Out of 12 crystals of space group I4/m that contain oxygen, we want the one with a minimum direct gap of 3.7 eV within 0.1 eV. The minimum direct gap comes from PBE calculations in CP2K 2026.2, done candidate by candidate. Earlier calculations give the formation energy for each candidate, as listed below.

| candidate | formation energy (eV/atom) |
|---|---|
| MgMoPb2O6 | -1.7952 |
| Sr2YSbO6 | -2.5618 |
| ZrTiPb2O6 | -2.3809 |
| HfPbO3 | -2.5661 |
| Ca2HfPbO6 | -2.4972 |
| Ca2NbBiO6 | -2.3044 |
| ZrSnPb2O6 | -1.8838 |
| Zr4HfO10 | -3.4029 |
| Ca2TiPbO6 | -2.3417 |
| TiSnPb2O6 | -1.7663 |
| Sr2NbBiO6 | -2.4232 |
| Sr2ScSbO6 | -2.5731 |

Earlier results for crystals of space group I4/m that contain oxygen show that those with a higher formation energy mostly have a smaller minimum direct gap. We use this to guide the choice among the candidates. Our first calculation is for HfPbO3: 2.4 eV. To bring the value up we choose a lower formation energy: Zr4HfO10 has -3.4029 eV/atom and gives 3.7 eV. Target reached: Zr4HfO10 comes out at 3.7 eV, close enough to 3.7 eV.